To find a crystal with a density of states near the Fermi level of 0.285 states/eV per atom (tolerance 0.020 states/eV per atom) among 9 crystals that contain scandium, we calculated candidates individually with PBEsol in VASP.

Below, the candidates are listed together with their mean nearest-neighbour distance, taken from earlier calculations.

```json
[
  {"candidate": "ScCu2Pd", "structure": "P4/mmm", "mean nearest-neighbour distance (Å)": 2.72},
  {"candidate": "KScNb2O6", "structure": "P4/mmm", "mean nearest-neighbour distance (Å)": 2.14},
  {"candidate": "ScIrAs", "structure": "P-62m", "mean nearest-neighbour distance (Å)": 2.58},
  {"candidate": "ScNiO3", "structure": "P4mm", "mean nearest-neighbour distance (Å)": 1.90},
  {"candidate": "ScCu2PS2", "structure": "I4/mmm", "mean nearest-neighbour distance (Å)": 2.39},
  {"candidate": "ScCu2IN2", "structure": "P-6m2", "mean nearest-neighbour distance (Å)": 2.15},
  {"candidate": "KScRu2O6", "structure": "P4/mmm", "mean nearest-neighbour distance (Å)": 2.06},
  {"candidate": "ScPdSn", "structure": "half-Heusler", "mean nearest-neighbour distance (Å)": 2.74},
  {"candidate": "ScGaP2", "structure": "R-3m", "mean nearest-neighbour distance (Å)": 2.58}
]
```

The choice of the next candidate was based on earlier results for crystals that contain scandium, in which a larger mean nearest-neighbour distance mostly accompanies a higher density of states near the Fermi level.

Starting with ScIrAs, we obtain a density of states near the Fermi level of 0.581 states/eV per atom. Next, ScCu2IN2 was chosen for its smaller mean nearest-neighbour distance of 2.15 Å, since the previous value was too high. It yields 0.772 states/eV per atom. The result for ScCu2IN2 moved away from the target, contrary to the rule of thumb, so the mean nearest-neighbour distance is evidently not the only factor. The search continues. With the value above the target, we turned to ScNiO3, whose mean nearest-neighbour distance is smaller at 1.90 Å, giving 0.294 states/eV per atom. Accordingly, this is the crystal being sought, found after three runs.